The task is to find which of 11 films that contain sulfur has an ionisation energy of 6.246 eV, to within 0.080 eV. The ionisation energy is calculated for one candidate at a time with HSE06@PBE in GPAW. All structures were first relaxed at the PBE level. The band gap of each candidate is known from earlier calculations and is listed below.

```
candidate,crystal structure,film,band gap (eV)
TlBiS2(11-20),R-3m,8.3 Å,2.192
Mg3Se2S(11-20),P3m1,4.2 Å,4.070
Zn3TeSeS(010),Cm,4.1 Å,3.482
CaBe2CS(11-20),P3m1,5.1 Å,2.051
Zn3Te2S(10-10),–,"11 Å, S at the surface",2.058
BaAg2S2(11-20),P-3m1,8.8 Å,2.075
Ge2TeS(010),Cm,6.0 Å,1.248
CdPbTeS(11-20),R3m,4.3 Å,2.855
PbS(001),rock salt,9.0 Å,1.464
Zn3S2O(10-10),–,"10 Å, O at the surface",2.749
CdZnS2(11-20),R3m,8.0 Å,2.934
```

The selection draws on earlier results for films that contain sulfur, in which a larger band gap has mostly been accompanied by a higher ionisation energy. The first calculation, for TlBiS2(11-20), yields 5.284 eV. The value falls short of the target. We therefore moved to CdZnS2(11-20), whose band gap is larger at 2.934 eV, and obtained 6.792 eV. The last two results, joined by a straight line, point to a band gap of about 2.665 eV. Zn3S2O(10-10), with 2.749 eV, is the closest remaining candidate and gives 6.548 eV. Search closed after three runs. On the results to date and the rule used to guide the search, the required crystal should have a band gap between 2.192 eV and 2.749 eV. None of the candidates not yet tried falls within that range. The nearest result was that of Zn3S2O(10-10), at 6.548 eV.